The aim is to find the strain along [001] under uniaxial stress that brings the effective electron mass of Cs2Au2I3Cl3 (Fmm2) to 0.340 mₑ, to within 0.010 mₑ. Calculations use PBE in VASP. Any run has to use one of -3.6, -2.4, -1.2 and 0 %.

We start at -3.6 % and obtain 0.205 mₑ. Since the opening run used a limiting setting and its value was too low, only one side is left to try. Running -2.4 % next gives 0.265 mₑ. Next, a linear estimate: about -0.9 %. The nearest available setting is -1.2 %, and it gives 0.335 mₑ. The target of 0.340 mₑ is thus met within the tolerance after three runs.